Which value of the biaxial strain in its plane gives CdSnTeSe (single layer) the wanted minimum direct gap

At which biaxial strain in its plane does the minimum direct gap of CdSnTeSe (single layer) come to 0.76 eV, within 0.03 eV? We answered this with r2SCAN calculations in GPAW. Only -1, 0, +1 and +2 % are available as settings for the runs.

The first run, at 0 %, gives 0.46 eV.
The value falls short of the target. A second run at +1 % gives 0.62 eV.
A straight line through the last two runs reaches the target at about +1.9 %. The nearest available setting is +2 %, which gives 0.77 eV.
This lies within the tolerance, which ends the search after three runs.